Biaxial strain in the (010) plane and the volume per atom of SiGe5N8 (Pm)

The task is to find the biaxial strain in the (010) plane that brings the volume per atom of SiGe5N8 (Pm) to 12.17 Å³. A deviation of up to 0.02 Å³ is accepted. We use r2SCAN in VASP. Only the settings -0.75, 0, +0.75 and +1.5 % are available for runs.

A first run at 0 % gives 12.02 Å³. The current result is too low. Because stretching a crystal usually gives it more volume, the search turned to +0.75 %, which gave 12.16 Å³. This meets the target of 12.17 Å³ within the tolerance. The search ends after two runs.